Calculations with PBE in VASP 6.6.1 are used to determine the strain along [0001] under uniaxial stress at which MoN (NiAs type) has a density of 9.169 g/cm³, within 0.008 g/cm³. Runs can be carried out at -4.5, -3, -1.5 and 0 %, and at no other settings.

At 0 %, the initial calculation yields 9.062 g/cm³. As the result is too low and stretching a crystal usually lowers its density, the search moves to -1.5 %. That run gives 9.120 g/cm³. A linear estimate based on the last two results gives about -2.8 %. At -3 %, the nearest available setting, the value is 9.171 g/cm³. That value is acceptable, and the search is complete.